The question is at which pressure the density of Sc2Ge2O7 (C2/m) comes to 4.246 g/cm³ to within 0.020 g/cm³. It is answered by calculations with CHGNet 0.3.0+D3(BJ) in the chgnet package. The available settings are limited to 0, 3, 6, 9 and 12 GPa, and each run uses one of these.

At 0 GPa the first result is 4.154 g/cm³. The current result is too low. It is known that pressure raises the density, so the search moves to 6 GPa, where the value is 4.352 g/cm³. Drawing a straight line through the two latest results puts the target near 2.8 GPa, so the next run is at 3 GPa. It gives 4.252 g/cm³. This is within the tolerance, and the search ends.